# Finding a crystal with a set maximum zone-centre phonon frequency without LO shift among crystals that contain barium

Goal: find, among 10 crystals that contain barium, a crystal whose maximum zone-centre phonon frequency without LO shift is 795 cm⁻¹ give or take 20 cm⁻¹. Method: SevenNet-l3i5, code: SevenNet, one crystal per run.

Each candidate's mean atomic mass is known in advance and given below.

\begin{tabular}{lr}
\hline
candidate & mean atomic mass (u) \\
\hline
Ba2Sb2O5 (P2\_1/c) & 66.46 \\
BaSrIr2O6 (P4/mmm) & 70.54 \\
BaSrZr2O6 (Fm-3m) & 50.34 \\
Ba2ClOF (Cmme) & 69.02 \\
BaSrRu2O6 (P4/mmm) & 52.31 \\
BaSrIN (R3m) & 91.46 \\
BaZrAl2O6 (P4/mmm) & 37.85 \\
BaMnCoAs2 (I-4m2) & 80.21 \\
BaSrHf2O6 (I-42m) & 67.79 \\
Ba2HfPbO6 (P4/mmm) & 75.63 \\
\hline
\end{tabular}

Among crystals that contain barium, a higher mean atomic mass mostly goes with a lower maximum zone-centre phonon frequency without LO shift, according to earlier results. This tells us where to look first.

First up is BaZrAl2O6, with a result of 902 cm⁻¹. That is too high, so next we take a crystal with a higher mean atomic mass: BaSrZr2O6, whose mean atomic mass is 50.34 u. It gives 813 cm⁻¹. This is within the tolerance, so the search ends with this crystal after two runs.